For GaInSe2 (P-3m1), the biaxial strain in the (0001) plane is varied until the maximum zone-centre phonon frequency without LO shift reaches 259.4 cm⁻¹ within 1.0 cm⁻¹. All runs use PBE+D3(BJ) in VASP. Calculations can be performed at -2.4, -1.2, 0, +1.2 and +2.4 % only.

A first calculation at 0 % gives 263.7 cm⁻¹. With one result too high and no direction known, the next run goes to -1.2 %. It gives 269.0 cm⁻¹. A straight line through the last two runs reaches the target at about +1.0 %. The nearest available setting is +1.2 %, which gives 258.9 cm⁻¹. This value is close enough to the target, and the search stops here.